A crystal with a chosen effective electron mass among crystals of space group R3m

Here is how I searched the 11 crystals of space group R3m for one with an effective electron mass of 0.26 mₑ, to within 0.01 mₑ. Each effective electron mass was calculated separately with SCAN in VASP 6.6.1. The crystal structures themselves had been relaxed beforehand with PBE. The table below lists the minimum direct gap of each candidate, taken from earlier calculations.

```
candidate   minimum direct gap (eV)
Al2SbAs                        0.68
Hf2Si3C5                       1.07
Si4SnC5                        2.38
Pb5Te4S                        0.96
Y3Sc3GaN7                      1.41
Mg2Zn2CdO5                     1.02
Ge4SnTe4S                      0.71
Al3Ga4As7                      0.83
Si4GeC5                        3.09
Ca2ZrHfO6                      4.21
NaBS2                          0.87
```

Since earlier results for crystals of space group R3m show that a larger minimum direct gap mostly comes with a larger effective electron mass, I let this guide the choice.

The first candidate was Si4SnC5, with an effective electron mass of 0.30 mₑ.

Being too high, the result pointed to a crystal with a smaller minimum direct gap. That was Y3Sc3GaN7, at 1.41 eV, with a result of 0.32 mₑ.

Y3Sc3GaN7 did not behave as the rule of thumb suggested and moved the result away from the target. Evidently the minimum direct gap is not the whole story, and I kept going. Since the result was above the target, I moved to Mg2Zn2CdO5, with a smaller minimum direct gap of 1.02 eV, and got 0.26 mₑ.

This is therefore the crystal the search was meant to find, reached after three runs.